Among 14 crystals of space group P-43m, I look for one with an elastic constant C12 of 28 GPa, within 4 GPa, calculating one candidate at a time with PET-OMat-S in UPET 0.3.1. The formation energy of each candidate is known from earlier calculations and appears in the table below.

<table>
<tr><th>candidate</th><th>formation energy (eV/atom)</th></tr>
<tr><td>TiSi3Ge4</td><td>0.2344</td></tr>
<tr><td>Si3SnC4</td><td>0.0834</td></tr>
<tr><td>Si5Sn3</td><td>0.1478</td></tr>
<tr><td>Cu4SnN4</td><td>0.6991</td></tr>
<tr><td>Ti3SiC4</td><td>-0.0800</td></tr>
<tr><td>Ga4SbAs3</td><td>-0.2614</td></tr>
<tr><td>Si7C</td><td>0.1606</td></tr>
<tr><td>Mg4VN4</td><td>-0.3947</td></tr>
<tr><td>MgMn3Te4</td><td>-0.2893</td></tr>
<tr><td>LiAg3Cl4</td><td>-0.9378</td></tr>
<tr><td>In4AsP3</td><td>-0.2276</td></tr>
<tr><td>GaIn3Sb4</td><td>-0.1098</td></tr>
<tr><td>GeC7</td><td>0.6901</td></tr>
<tr><td>Zn4TeSe3</td><td>-0.6358</td></tr>
</table>

I let earlier results for crystals of space group P-43m guide the choice. In those, the elastic constant C12 is mostly higher where the formation energy is higher. I start with MgMn3Te4, which gives 34 GPa. That is too high, so I take a crystal with a lower formation energy next: Mg4VN4, whose formation energy is -0.3947 eV/atom. It gives 70 GPa. The value for Mg4VN4 moves away from the target, which shows that the formation energy is not the whole story. Since the result lies above the target, I pick LiAg3Cl4, whose formation energy is lower at -0.9378 eV/atom. It gives 26 GPa. This meets the target 28 GPa within the tolerance, and the search ends with this crystal.